### A crystal with a set effective hole mass, sought among crystals that contain caesium

Using PBEsol in Quantum ESPRESSO, we calculate the effective hole mass of one candidate after another from 10 crystals that contain caesium until one comes within 0.100 mₑ of 1.557 mₑ.

For each candidate, the band gap is already known from previous calculations. These values are collected below.

```
candidate            structure  band gap (eV)
Cs2SeCl6                 Fm-3m            2.6
CsKB6H6                  F-43m            4.5
CsRbAs2O4               Pmc2_1            3.7
Cs2TeBr6                 Fm-3m            1.9
CsRbPtCl6                F-43m            1.9
CsYTe2                    R-3m            1.1
Cs4MnAs2Cl12              R-3m            1.7
Cs3RbCuIrC4               P3m1            0.9
CsRbPb2Br6              P4/mmm            1.4
CsSnCl3       cubic perovskite            0.6
```

Among crystals that contain caesium, a larger band gap has mostly gone together with a larger effective hole mass in earlier results, and this is used to choose among the candidates.

First, Cs4MnAs2Cl12 is calculated, giving 1.352 mₑ. The result is below the target. We therefore move to a larger band gap and take Cs2TeBr6 (1.9 eV), which gives 1.497 mₑ. This crystal is therefore the one we were looking for, and no further candidates need checking.